## Matching a wanted Young's modulus within a set of crystals of space group C2/m that contain oxygen

This search looks among 13 crystals of space group C2/m that contain oxygen for one with a Young's modulus of 88.8 GPa, within 4.0 GPa. Candidates are calculated one by one with SevenNet-l3i5 in SevenNet. For each candidate, earlier calculations provide the formation energy. These values are given in the table.

```
candidate   formation energy (eV/atom)
Sr2PtSO6                        −1.600
Sr2RuSnO6                       −1.955
GaBiO3                          −1.389
Zr3Hf2O10                       −3.352
AlGaCu2O4                       −1.701
TaPO                            −1.331
Nb8Ag2O21                       −2.251
Lu2Si2O7                        −3.279
Sr2NbSnO6                       −2.458
LaYSi2O7                        −3.208
Li2Al3CuO6                      −2.394
Y4PClO4                         −2.945
Y3GaCu4O8                       −2.062
```

We choose candidates using a trend in earlier results for crystals of space group C2/m that contain oxygen. In these, the Young's modulus is mostly lower when the formation energy is higher.

1. The first candidate is Sr2NbSnO6. Its Young's modulus comes out at 140.7 GPa.
2. Since the value is too high, we move to a higher formation energy. The candidate is AlGaCu2O4 (−1.701 eV/atom), which gives 165.4 GPa.
3. This goes against the rule of thumb. AlGaCu2O4 moved the result away from the target, so other factors besides the formation energy matter. The search continues. Since the value is too high, we move to a higher formation energy. The candidate is GaBiO3 (−1.389 eV/atom), which gives 53.0 GPa.
4. A straight line through the last two points suggests a formation energy of about −1.488 eV/atom. The candidate left that comes nearest is Sr2PtSO6, with −1.600 eV/atom. It gives 84.8 GPa.

The value fits the target within the tolerance. The search ends after four runs.